## SrTiO3 (P6_3/mmc): which biaxial strain in the (0001) plane gave the band gap we were after

The question was at which biaxial strain in the (0001) plane the band gap of SrTiO3 (P6_3/mmc) would reach 1.74 eV, within 0.01 eV, and we answered it with PBE calculations in CP2K. We did not relax the structures in these runs. That had been done beforehand with PBEsol. Only the settings 0, +1.2, +2.4 and +3.6 % are admissible for the calculations.

We started at 0 % and got 1.81 eV. That first run, at the outermost setting, gave a value that was too high. Nothing lay past it, so we went the other way to +1.2 %, and the result was 1.75 eV. This result was close enough to the target of 1.74 eV, and the search ended after two runs.